A search over strain along [001] under uniaxial stress for a target maximum zone-centre phonon frequency without LO shift of HfC (rock salt)

At which strain along [001] under uniaxial stress does HfC (rock salt) have a maximum zone-centre phonon frequency without LO shift of 478.55 cm⁻¹, within 5.00 cm⁻¹? We answer this question with PBEsol calculations in the unnamed code. Only the settings -3, -2, -1 and 0 % are open to us for calculations.

At 0 %, our first run yields 449.74 cm⁻¹. I start at one end of the range, and the result falls short. This leaves settings on one side only. With -2 %, the value becomes 513.82 cm⁻¹.

A linear estimate from the last two points puts the target at about -0.9 %. The closest setting available is -1 %, and it yields 480.71 cm⁻¹. Since the value is within the tolerance, the search ends.